The aim is to find the biaxial strain in the (100) plane at which SiSe2 (Ibam) has a minimum direct gap of 1.804 eV, to within 0.009 eV. Each trial setting is calculated with PBE+D3(BJ) using VASP 6.6.1. Runs are available at -1.5, -0.75, 0, +0.75 and +1.5 % and at no other settings.

The search opens with a run at -1.5 %, which gives 1.660 eV.

With the starting setting at the edge of what is available and its result below the target, the search can only proceed in one direction. It moves to -0.75 %, where the calculation returns 1.708 eV.

From the last two results, a linear estimate places the target at roughly +0.75 %. The run at +0.75 %, the nearest available setting, yields 1.799 eV.

The result is close enough to the target of 1.804 eV, and no further runs are needed.